The aim here is to find the pressure at which Al2Co (P-3m1) has a mean nearest-neighbour distance of 2.426 Å, within 0.001 Å, using PBEsol calculations in GPAW. The workflow supports runs at the following settings only: 0, 2, 4 and 8 GPa.

The search begins with a run at 0 GPa. The result is 2.434 Å. Because pressure usually brings the atoms closer together and the current value is too high, the workflow selects 4 GPa as the next setting. It returns 2.419 Å.

Drawing a straight line through the two most recent points suggests about 2.1 GPa. The closest setting that can be used is 2 GPa, yielding 2.426 Å. As this falls within the tolerance, the search is complete after three runs.